Task: among 10 films with (11-20) faces, identify one whose electron affinity is 4.7 eV to within 0.1 eV. The electron affinity is obtained with PBE calculations in VASP 6.6.1, one crystal at a time. The candidates and their band gaps, as found in earlier calculations, are given in the table.

| candidate | crystal structure | film | band gap (eV) |
|---|---|---|---|
| Ga5SbAs4(11-20) | R3m | 6.2 Å | 0.31 |
| ScAlO3(11-20) | R3c | 10.2 Å | 3.85 |
| SrCaCu2Sb2(11-20) | P-3m1 | 6.8 Å | 0.32 |
| ScTlS2(11-20) | P6_3/mmc | 5.7 Å | 1.45 |
| Si4GeSn(11-20) | P3m1 | 4.0 Å, H-capped | 2.01 |
| Al2Ga2InSb5(11-20) | R3m | 8.9 Å | 0.75 |
| ZnCd2Te3(11-20) | P3m1 | 9.1 Å | 1.45 |
| Al2In3As2P3(11-20) | R3m | 6.2 Å | 0.61 |
| KScTeS(11-20) | R3m | 8.1 Å | 1.60 |
| In3SbP2(11-20) | P3m1 | 4.4 Å | 1.56 |

For films with (11-20) faces, earlier results show the electron affinity is mostly smaller where the band gap is larger. That points the way. We begin with ZnCd2Te3(11-20), which gives 3.9 eV. The value is too low. Moving to a smaller band gap, SrCaCu2Sb2(11-20) (0.32 eV) gives 3.6 eV. Contrary to the rule of thumb, SrCaCu2Sb2(11-20) took the result further from the target. The band gap alone does not decide the matter, and we go on. Since the value falls short of the target, we choose a smaller band gap: Ga5SbAs4(11-20) (0.31 eV), which gives 4.6 eV. That is close enough to the target, so this crystal is the answer.